### Tuning the gap between filled and empty levels of MgZnO2 (Cm) through the share of O replaced by N

Question: at which share of O replaced by N does the gap between filled and empty levels of MgZnO2 (Cm) reach 0.00 eV, within 0.09 eV? Calculations with PBE in VASP 6.6.1 answer it. Calculations can be done at 0, 5.56, 8.33 and 16.67 % and at no other settings.

Starting at 0 % gives 1.80 eV. Because the first run already sits at the end of the available range and its result is too high, the search continues on the one remaining side with 8.33 %, which yields 0.35 eV. The last step moved toward the target but fell short, so the next run is at 16.67 %, further on. It gives 0.00 eV. This is within tolerance of the target, so the search ends.